The task is to find, among 14 films with (100) faces, one with an electron affinity of 1.9 eV, give or take 0.1 eV. Each candidate is calculated in turn with PBE in GPAW 26.7.0. Each candidate's band gap is already known from past calculations. The table gathers them in one place.

```
candidate,crystal structure,film,band gap (eV)
In4SeS5(100),C2,19.5 Å,0.452
Al2AsP(100),P-4m2,17.9 Å,1.003
HfO2(100),P4_2/nmc,21.6 Å,3.849
Ga2AsP(100),Pmn2_1,7.9 Å,1.212
ZrHfTi2O8(100),I-4m2,6.8 Å,3.161
Al2Ga3As5(100),Imm2,4.1 Å,1.770
LiAg3Cl4(100),C2/m,12.8 Å,1.748
AlIn4P5(100),I-4,13.9 Å,1.020
SrCaH4(100),Pmn2_1,9.3 Å,3.193
TiGeO4(100),Cmmm,9.7 Å,1.026
MgTiO3(100),C2/m,12.7 Å,3.398
TiBrCl(100),P4/nmm,6.9 Å,0.597
Al4N3F3(100),C2,8.2 Å,2.384
Hg5Te3Se2(100),C2,15.4 Å,0.501
```

For films with (100) faces, the band gap and the electron affinity tend to move in opposite directions. Earlier results show that a larger band gap mostly means a smaller electron affinity. The search follows that hint. Starting with MgTiO3(100), we get 4.2 eV. This is above the target. A candidate with a larger band gap should help, and HfO2(100) has one, at 3.849 eV. Its result is 1.9 eV. That result is close enough to the target of 1.9 eV. The search ends with this crystal.